The aim is a mean nearest-neighbour distance of 2.173 Å for YB2 (P6/mmm), within 0.002 Å. The biaxial strain in the (0001) plane required is searched for with PBEsol in VASP 6.6.1. Calculations are available for 0, +0.8, +1.6 and +2.4 % only.

At 0 %, the first run yields 2.156 Å. So far the value is too low. +1.6 % is tried next, since stretching a crystal usually moves its atoms apart. It gives 2.180 Å. A linear estimate from the last two runs places the target at about +1.13 %, so the nearest available setting, +0.8 %, is used. It gives 2.168 Å. The results for the neighbouring settings +0.8 % and +1.6 % bracket the target of 2.173 Å, and no setting in between is available. Neither is within the tolerance. +0.8 % is closest, with 2.168 Å. By linear interpolation the target corresponds to about +1.13 %.